Looking through crystals of space group Amm2 that contain arsenic for a set density

Which of 12 crystals of space group Amm2 that contain arsenic has a density of 4.7 g/cm³, within 0.1 g/cm³? The density is calculated with PBE in VASP, one candidate at a time. We already know the mean atomic mass of all candidates. Here it is:

```
candidate,mean atomic mass (u)
Al2In6SbAs7,87
La2Be3As2P2,57
Al4As3P,45
K4Ag2AsP,60
Al3GaSbAs2P,57
Cs3RbPd2Bi2As2,126
Y2GaIn2As,92
Ba8Pb2AsP,135
Mg14SiAs,28
Ga3AlAs4,67
AlGa3As2P2,56
Al4SbAs2P,51
```

In earlier results for crystals of space group Amm2 that contain arsenic, those with a higher mean atomic mass mostly had a higher density. This rule shapes which candidate comes next.

First up is Al4SbAs2P, with a result of 3.5 g/cm³. That is too low, so the next candidate should have a higher mean atomic mass. The choice is Al2In6SbAs7, whose mean atomic mass is 87 u. It gives 5.0 g/cm³. That is too high, so the next candidate should have a lower mean atomic mass. The choice is Ga3AlAs4, whose mean atomic mass is 67 u. It gives 4.7 g/cm³. The result falls within the tolerance. This is the crystal the search set out to find.